At which strain along [001] under uniaxial stress does the minimum direct gap of Si3Sn3N8 (Pm) come to 2.47 eV, within 0.01 eV? I tried to answer this with LAK calculations in VASP. I used crystal structures that had already been relaxed with HSE06. The settings available to me were limited to -1.6, -0.8, 0, +0.8 and +1.6 %.

My first run, at 0 %, gives 2.40 eV. Too low, but a single run does not show which way the value moves. A second run at +1.6 % gives 2.31 eV. Fitting a straight line to the last two runs points to about -1.24 %. The nearest setting, -1.6 %, gives 2.47 eV. This falls within the tolerance, and I stopped there.